Among 11 crystals of four elements, we looked for one with a band gap of 1.33 eV, within 0.10 eV. The band gap was calculated with r2SCAN in VASP, candidate by candidate.

The table shows the formation energy of the candidates, as found in earlier calculations.

| candidate | structure | formation energy (eV/atom) |
|---|---|---|
| Y2Tl2S3O | Pm | −1.9627 |
| Mg2TiGeO6 | Cc | −2.7622 |
| Ba2ZnWO6 | Fm-3m | −2.7338 |
| Ba2SrTi3O9 | Pmm2 | −3.4663 |
| Zn4Te2SeS | Pmm2 | −0.6938 |
| CrFeNiPt | Pmm2 | −0.1695 |
| Ni4WMo3O16 | C2 | −1.9080 |
| ZrTiW2Si4 | Pmm2 | −0.2109 |
| GaNiIrBi | Pmn2_1 | −0.0950 |
| ZnAg2PbS4 | I-42m | −0.3619 |
| Ga2InAsP2 | Cm | −0.4434 |

Among crystals of four elements, a higher formation energy had mostly gone with a smaller band gap in earlier results. We used this to choose. We started with Mg2TiGeO6. It gave 4.28 eV. This was too high. We picked ZrTiW2Si4, with a higher formation energy of −0.2109 eV/atom. The result was 0.00 eV. A linear estimate placed the target at a formation energy of about −1.0037 eV/atom. Among the remaining crystals, Zn4Te2SeS was closest at −0.6938 eV/atom. It came out at 1.44 eV. Fitting a straight line to the last two results gave a formation energy of about −0.6569 eV/atom. The next run was on Ga2InAsP2, with −0.4434 eV/atom. The value was 1.30 eV. This was the crystal we were looking for. The search stopped.